Calculations with r2SCAN in the unnamed plane-wave code are made for one candidate at a time to find which of 11 crystals of space group P-1 has a band gap of 3.17 eV to within 0.10 eV. For each candidate, the formation energy from earlier calculations is as follows.

```
candidate      formation energy (eV/atom)
Zr3HfSi8                            -0.64
Ta2NbVSe8                           -0.80
ZrSiGeSnO8                          -2.47
SiGe2SnO8                           -2.03
Ta2NbWO8                            -2.59
RuP3                                -0.61
NbAlO4                              -2.99
Sc2Al4GaInO12                       -2.89
Nb2Cu3O8                            -1.88
Si4GeC                               0.10
NaLi3PbO4                           -1.67
```

The choice of candidates follows a trend seen earlier for crystals of space group P-1. Where the formation energy is higher, the band gap is mostly smaller.

1. The first candidate is Nb2Cu3O8. Its band gap comes out as 0.71 eV.
2. The value falls short of the target. Next is NbAlO4, which has a lower formation energy (-2.99 eV/atom). Result: 3.19 eV.

The value agrees with 3.17 eV within tolerance, which identifies this crystal as the one being searched for.